Among 13 films with (11-20) faces that contain sulfur, one with an ionisation energy of 5.052 eV within 0.080 eV is sought. HSE06@PBE calculations in GPAW treat one candidate at a time. The crystal structures were relaxed beforehand with PBE.

The following values of band gap come from earlier calculations on the candidates.

```
candidate          crystal structure                    film  band gap (eV)
Zn6Cd2SeS7(11-20)                  –  8 Å, Se at the surface            3.2
SnPbSeS(11-20)                   R3m                  12.8 Å            1.3
ZnCd2SeS2(11-20)                P3m1                   8.3 Å            2.6
Cd3SeS2(11-20)                  P3m1                   6.4 Å            2.5
Cd2HgSeS2(11-20)                P3m1                   4.3 Å            2.5
Zn2TeS(11-20)                    R3m                   4.1 Å            3.5
Zn6Cd2TeS7(11-20)                  –  8 Å, Te at the surface            3.2
NaSbSeS(11-20)                   R3m                  10.2 Å            1.6
MgZnSeS(11-20)                  P3m1                   8.1 Å            3.6
SnPbTeS(11-20)                   R3m                   6.6 Å            0.8
CdPbSeS(11-20)                   R3m                   4.1 Å            2.7
InAgS2(11-20)                   R-3m                   7.6 Å            3.6
Zn3Se2S(11-20)                  P3m1                   4.0 Å            3.6
```

Among films with (11-20) faces that contain sulfur, a larger band gap has mostly gone with a higher ionisation energy in earlier results. The choice of the next candidate relies on this, within films with (11-20) faces that contain sulfur only.

A first calculation for Zn6Cd2TeS7(11-20) yields 6.674 eV. The next candidate, SnPbSeS(11-20), has a smaller band gap of 1.3 eV and gives 4.836 eV. The last two results, joined by a straight line, point to a band gap of about 1.5 eV. Of the remaining crystals, NaSbSeS(11-20) (1.6 eV) is nearest, with 5.024 eV. With this result the crystal meets the target of 5.052 eV, after three runs in all.